**Target elastic constant C11 within crystals of space group P-6 that contain carbon**

Calculations with PET-OMat-S in UPET 0.3.1, one candidate at a time, look for an elastic constant C11 of 376.17 GPa within 9.00 GPa among 11 crystals of space group P-6 that contain carbon. Below are the formation energies of all candidates, as calculated earlier.

```
candidate	formation energy (eV/atom)
Ta2NbC3	-0.153
TaNb2Cr3C6	0.132
TaRuCN	0.102
Ta3V2CrC6	-0.026
Ta2VC3	-0.079
TaVCN	-0.583
TaNbCN	-0.697
NbAlC2	0.459
NbVC2	-0.019
TaCrC2	0.122
TaWCN	-0.395
```

For crystals of space group P-6 that contain carbon, earlier results link a higher formation energy mostly to a lower elastic constant C11. The choice of candidates follows this. NbVC2 first. Its elastic constant C11 comes out as 319.53 GPa. Since the target is undershot, the next candidate is Ta2NbC3, whose formation energy is lower at -0.153 eV/atom, and it returns 377.59 GPa. Close enough to 376.17 GPa, so this is the crystal sought.